Finding the biaxial strain in the (100) plane at which Al7Cu3Ir2Ru2 (P4mm) reaches a target in-plane stress

The aim of this numerical experiment is to find the biaxial strain in the (100) plane at which the in-plane stress of Al7Cu3Ir2Ru2 (P4mm) reaches 5.55 GPa, within 0.60 GPa, using PET-OMAD-S calculations in UPET. The setup permits computations at -2.4, -1.2, +1.2 and +2.4 %, and no further settings are included in the series.

We begin at +1.2 %, where the calculation yields 2.75 GPa.

As the current result is too low and more stretching needs more tensile stress, the search continues on the side this indicates, with +2.4 %. That run gives 5.30 GPa.

The result therefore agrees with the target of 5.55 GPa within the tolerance, and no further runs are needed.